This section searches for the biaxial strain in the (0001) plane that brings the volume per atom of MoSeS (P-3m1) to 18.488 Å³, within 0.040 Å³. All runs use PET-OMat-S+D3(BJ) in UPET 0.3.1. The calculations are possible at -1.6, -0.8, 0, +0.8 and +1.6 % and at no other setting.

At 0 %, our first run yields 18.572 Å³. So far the result is too high. We know that stretching a crystal usually gives it more volume. This points to -1.6 %, which yields 18.127 Å³.

Since the results at -1.6 % and 0 % bracket the target, we choose -0.8 %, which lies between them, and obtain 18.352 Å³. The target of 18.488 Å³ lies between the results for -0.8 % and 0 %, two neighbouring settings, but neither result falls within the tolerance. The closest is 0 %, with 18.572 Å³. A straight line between the two results reaches the target at about -0.31 %.

Here are all the runs described above, listed from first to last:

```
strain (%),volume per atom (Å³)
0,18.572
-1.6,18.127
-0.8,18.352
```